# Biaxial strain in the (001) plane needed for a chosen effective hole mass in MoTeSe (Pm)

We look for the biaxial strain in the (001) plane at which MoTeSe (Pm) has an effective hole mass of 1.277 mₑ, within 0.060 mₑ. The runs use rev-vdW-DF2 in VASP 6.6.1. The available settings are -0.8, 0, +0.8 and +1.6 %. No other settings can be run.

Starting at 0 % yields 1.768 mₑ.

The result is above the target. A single run cannot tell the direction, so the next one is at +1.6 %. It gives 1.307 mₑ. The value is close enough. The search ends after two runs.